The target is a lattice parameter a of 6.375 Å for Zn3Al2Ge3N8 (Cmm2), with a tolerance of 0.005 Å. The pressure is varied between runs, each calculated with SevenNet-0 in SevenNet. At settings other than 0, 2.5, 5 and 7.5 GPa, no runs could be done.

The first run, at 0 GPa, gives 6.441 Å. The current result is too high, and pressure usually shortens the lattice parameters. This fixes the side on which the next setting is chosen. At 5 GPa the calculation gives 6.390 Å. A straight line fitted through the two latest points meets the target near 6.5 GPa. The closest setting available, 7.5 GPa, yields 6.366 Å. No available setting meets the tolerance. The target of 6.375 Å lies between the results for the neighbouring settings 5 GPa and 7.5 GPa, of which 7.5 GPa comes closer, at 6.366 Å. A straight line through the two results reaches the target near 6.6 GPa.